## Selection among films with (11-20) faces by minimum direct gap

From a set of 11 films with (11-20) faces, a crystal with a minimum direct gap of 0.9 eV is sought, with a tolerance of 0.1 eV. The minimum direct gap is computed for one candidate at a time using PBEsol in VASP 6.6.1.

The mean nearest-neighbour distance of each candidate is known from earlier calculations and is listed below.

```
candidate            crystal structure                     film  mean nearest-neighbour distance (Å)
Zn2SeS(11-20)                      R3m                    7.8 Å                               2.3045
ScAl2B3N6(11-20)                     –   9 Å, Sc at the surface                               1.6143
Pb2SeS(11-20)                     P3m1                    5.0 Å                               2.7336
KIO3(11-20)                        R3m                    9.2 Å                               2.0240
AlInP2(11-20)                      R3m                    4.0 Å                               2.3514
Ge3Pb2Te5(11-20)                     –  10 Å, Pb at the surface                               2.8468
Al2InP3(11-20)                    P3m1                    4.0 Å                               2.3319
Ga2InSbP2(11-20)                  P3m1                    6.1 Å                               2.4472
Al3Ga2Sb2As3(11-20)                R3m                    4.2 Å                               2.4710
Ga4InP5(11-20)                     R3m                    5.9 Å                               2.3539
CsInO2(11-20)                 P6_3/mmc                    8.5 Å                               2.3106
```

The selection of candidates is guided by earlier results for films with (11-20) faces, in which a larger mean nearest-neighbour distance mostly goes with a smaller minimum direct gap. The first candidate is Ga4InP5(11-20), whose minimum direct gap comes out as 0.6 eV. Since the result falls short of the target, the next candidate should have a smaller mean nearest-neighbour distance. Zn2SeS(11-20), at 2.3045 Å, is selected and yields 2.2 eV. The target has been exceeded, which calls for a larger mean nearest-neighbour distance. The next candidate is AlInP2(11-20), with 2.3514 Å, and the result is 2.1 eV. No candidate remains to be evaluated within the expected interval. The results obtained and the selection rule place the mean nearest-neighbour distance of the wanted crystal between 2.3514 Å and 2.3539 Å, and no untried candidate lies there. The nearest value found was 0.6 eV, for Ga4InP5(11-20).